Screening crystals that contain lanthanum for a chosen heat capacity at 300 K

In this section I try to find which of 12 crystals that contain lanthanum has a heat capacity at 300 K of 25.2 J/(K·mol of atoms) to within 0.2 J/(K·mol of atoms), calculating the heat capacity at 300 K of one candidate after another with PBEsol in Quantum ESPRESSO.

From earlier calculations, the volume per atom is available for every candidate, as shown in the following table.

| candidate | structure | volume per atom (Å³) |
|---|---|---|
| RbLaSe2 | R-3m | 33.0 |
| La4As3P | Pm-3m | 28.1 |
| LaHg2 | P6/mmm | 25.3 |
| La2SeO2 | P-3m1 | 20.2 |
| La4AsP3 | Pm-3m | 27.2 |
| LaTl | CsCl type | 30.2 |
| LaGe | Pnma | 25.9 |
| LaScAs2 | P4/mmm | 24.6 |
| LaS | rock salt | 24.5 |
| LaRh2Si2 | I4/mmm | 17.1 |
| LaC2 | I4/mmm | 16.5 |
| LaB6 | Pm-3m | 10.1 |

Since earlier results for crystals that contain lanthanum show that a larger volume per atom generally comes with a higher heat capacity at 300 K, this was used as a guide in the search. I started with LaScAs2, and its heat capacity at 300 K comes out as 24.6 J/(K·mol of atoms). Since the result is too low, I chose a crystal with a larger volume per atom next, namely LaGe (25.9 Å³), and it gives 25.1 J/(K·mol of atoms). This is close enough to the target of 25.2 J/(K·mol of atoms), so this crystal is the one that was sought, found after two runs.